# A search among crystals that contain silicon for a given formation energy

Which of 11 crystals that contain silicon has a formation energy of -0.386 eV/atom, within 0.030 eV/atom? The formation energy is calculated for one candidate at a time, with PBE in VASP. We start from known values of the mean nearest-neighbour distance. Earlier calculations give them for all candidates, as listed below.

```json
[
  {"candidate": "Nb8FeCoSi2 (P422)", "mean nearest-neighbour distance (Å)": 2.568},
  {"candidate": "VCo3Si3Ge (R3)", "mean nearest-neighbour distance (Å)": 2.323},
  {"candidate": "Hf2Si4GeSnO16 (P-4m2)", "mean nearest-neighbour distance (Å)": 1.716},
  {"candidate": "Co2NiRuSi4 (R-3m)", "mean nearest-neighbour distance (Å)": 2.420},
  {"candidate": "HfNiSi2Ge2 (F222)", "mean nearest-neighbour distance (Å)": 2.685},
  {"candidate": "Si5Sn3 (P-43m)", "mean nearest-neighbour distance (Å)": 2.492},
  {"candidate": "SiGe3Pb2 (Cm)", "mean nearest-neighbour distance (Å)": 2.543},
  {"candidate": "Ti7TaSiC3 (Cm)", "mean nearest-neighbour distance (Å)": 2.139},
  {"candidate": "CoNiSi2P2 (R3m)", "mean nearest-neighbour distance (Å)": 2.324},
  {"candidate": "Si2GeN4 (Pm)", "mean nearest-neighbour distance (Å)": 1.763},
  {"candidate": "MnAuSi (half-Heusler)", "mean nearest-neighbour distance (Å)": 2.597}
]
```

Among crystals that contain silicon, a larger mean nearest-neighbour distance mostly goes with a higher formation energy. This follows from earlier results and guides the search. For HfNiSi2Ge2, the first candidate, the calculated formation energy is -0.072 eV/atom. Since the value is too high, we move to a smaller mean nearest-neighbour distance. The candidate is Nb8FeCoSi2 (2.568 Å), which gives -0.343 eV/atom. A straight line through the last two points suggests a mean nearest-neighbour distance of about 2.549 Å. The candidate left that comes nearest is SiGe3Pb2, with 2.543 Å. It gives 0.214 eV/atom. The result for SiGe3Pb2 went the wrong way. The mean nearest-neighbour distance is clearly not the only factor. The search goes on. Since the value is too high, we move to a smaller mean nearest-neighbour distance. The candidate is VCo3Si3Ge (2.323 Å), which gives -0.372 eV/atom. VCo3Si3Ge gives -0.372 eV/atom and meets the target. The search took four runs.